Which pressure gives ScGaIn2O6 (P-6m2) the minimum direct gap we want

So for ScGaIn2O6 (P-6m2), we're looking for the pressure where the minimum direct gap comes out at 1.91 eV, within 0.02 eV. The runs are PBE, done in Quantum ESPRESSO 7.5. We can't pick any setting we like. We can run at 0, 2, 4, 6 and 8 GPa, and only there.

The first run is at 0 GPa, and it gives 1.81 eV. The first run used the extreme setting. Its value came out too low. That leaves one direction. We try 4 GPa and get 1.98 eV. Put a straight line through those two points. The target sits at roughly 2.4 GPa. We run 2 GPa, the nearest setting, and get 1.90 eV. That is within the tolerance. We stop here.